For HfPtSi (half-Heusler), we looked for the biaxial strain in the (001) plane at which the mean nearest-neighbour distance was 2.610 Å, give or take 0.001 Å. We ran PBEsol in GPAW 26.7.0 at one setting after another. We could only run calculations at -1.2, 0, +1.2 and +2.4 %, so we limited the search to these settings.

We started at 0 % and got 2.619 Å.

At this point the value was too high. We knew that stretching a crystal usually moves its atoms apart, so we chose −1.2 % as the next setting, on the side that this pointed to. It gave 2.610 Å.

This met the target of 2.610 Å within the tolerance, so we stopped.